**Adjustment of biaxial strain in the (0001) plane to reach a specified volume per atom for Al3Pt2 (P-3m1)**

The biaxial strain in the (0001) plane required for the volume per atom of Al3Pt2 (P-3m1) to reach 16.94 Å³, within a tolerance of 0.06 Å³, is located by a series of vdW-DF-C09 runs in SIESTA. Only the settings -3, -1.5, 0, +1.5 and +3 % were accessible to the calculations.

The search is started at +1.5 %, where 16.58 Å³ is obtained.

The value obtained so far was too low. Since stretching a crystal usually gives it more volume, the search was moved to +3 %, where 16.94 Å³ was obtained. The result falls within the tolerance, and the search was terminated at this point.